Screening crystals that contain niobium for a given minimum direct gap

Among 11 crystals that contain niobium, one with a minimum direct gap of 2.800 eV within 0.070 eV is sought. Each candidate is calculated separately using PBE in Quantum ESPRESSO 7.5. From earlier calculations, the formation energy of each candidate is known. The values are given in the following table.

| candidate | structure | formation energy (eV/atom) |
|---|---|---|
| ScNbO4 | P2_1 | -3.03 |
| Nb2PbAs2O9 | I4/mmm | -1.73 |
| Li2NbSbO6 | R-3 | -2.06 |
| ScNbO4 | I4_1/a | -3.04 |
| Li2MgNb2O7 | I4/mmm | -2.42 |
| K6TaNbO16 | C2 | -1.42 |
| Li2NbOF5 | P3_1 | -3.04 |
| TaNbAg2O6 | R3 | -1.91 |
| NaLiTaNbO6 | C2 | -2.56 |
| TaNbO5 | Pmc2_1 | -2.70 |
| Na2TaNbO6 | R-3 | -2.57 |

Among crystals that contain niobium, a higher formation energy has mostly gone together with a smaller minimum direct gap in earlier results, and the choice was made accordingly.

The first candidate is TaNbO5, with a minimum direct gap of 2.728 eV.

The value is under the target. Next is ScNbO4 (P2_1), whose formation energy is lower, at -3.03 eV/atom. The result is 2.781 eV.

With this result the search is complete: this crystal is the one required.